Which of 11 crystals that contain molybdenum has a mean nearest-neighbour distance of 1.84 Å, within 0.01 Å? The mean nearest-neighbour distance is calculated with MACE-MPA-0+D3(BJ) in MACE, one candidate at a time.

Already available for each candidate is its mean atomic mass, as follows.

| candidate | structure | mean atomic mass (u) |
|---|---|---|
| Mo2SeS3 | Pmn2_1 | 61 |
| WMoTeS3 | Pmn2_1 | 84 |
| WMoTe2SeS | P3m1 | 108 |
| WMoSe6 | Pmma | 94 |
| W3MoS8 | Pmm2 | 75 |
| W2Mo2Se5S3 | Pm | 88 |
| Ta2WMoO11 | R3m | 55 |
| W3MoTe2Se6 | P3m1 | 115 |
| MoSe2 | P2_1/m | 85 |
| Mo2Se3S | Pmn2_1 | 77 |
| Mo2TeSe2S | Cm | 85 |

Within crystals that contain molybdenum, mean atomic mass and mean nearest-neighbour distance mostly rise together in earlier results, with a higher mean atomic mass giving a larger mean nearest-neighbour distance. This guides which candidate comes next.

First up is W2Mo2Se5S3, with a result of 2.46 Å.

That is too high, so a crystal with a lower mean atomic mass comes next: Ta2WMoO11, with 55 u. It gives 1.84 Å.

It is therefore the crystal that was sought, and no further candidates need checking.